We seek the thickness of a film with (110) faces at which RbNaF2 (P4/mmm) has a minimum direct gap of 4.526 eV, to within 0.007 eV. The minimum direct gap is calculated with PBEsol using Quantum ESPRESSO 7.5. Consider only 5.3, 7.9, 10.6 and 13.2 Å, since runs at any other setting are not possible here.

We begin at 5.3 Å and obtain 4.496 eV. The first value is too low, and it was obtained at an end of the range. Only one direction is left. Setting 10.6 Å gives 4.614 eV. Between 5.3 Å and 10.6 Å the value passes the target, so the next setting is 7.9 Å. The result is 4.531 eV. The tolerance is satisfied, and the search is complete.